### Identification of a crystal with a prescribed Debye temperature among crystals that contain lithium

Which of 12 crystals that contain lithium has a Debye temperature of 280.73 K, within 5.00 K, is examined here with PBEsol in GPAW, the Debye temperature being calculated for one candidate at a time.

Earlier calculations provide the volume per atom for each candidate, as summarized below.

| candidate | structure | volume per atom (Å³) |
|---|---|---|
| NaLiY2Se4 | C2/m | 23.6 |
| LiPbH3 | cubic perovskite | 10.5 |
| LiGa3 | Cu3Au type | 16.2 |
| NaLi2Sb | P6_3mc | 22.6 |
| LiGaSeS | Cm | 21.5 |
| Li2Ga2Te3Se | Fmm2 | 27.4 |
| LiCrS2 | P-3m1 | 15.3 |
| NaLiCl2 | P4/mmm | 19.3 |
| LiInSn | half-Heusler | 24.7 |
| Li9BiSb2 | Immm | 17.7 |
| Li6BiAs | P4/mmm | 16.4 |
| Li3As | Cu3Au type | 15.2 |

For crystals that contain lithium, it is known from earlier results that the Debye temperature is mostly lower where the volume per atom is larger. This relation served as a guide in the search. A value of 483.77 K is found for the first candidate, LiCrS2. To lower the result, a crystal with a larger volume per atom is selected: Li2Ga2Te3Se (27.4 Å³). Its calculation yields 185.10 K. A linear estimate from the two most recent results suggests a volume per atom of roughly 23.5 Å³. The closest candidate left is NaLiY2Se4, at 23.6 Å³, which yields 281.09 K. This crystal is therefore the one that was sought, and the search was concluded after three runs.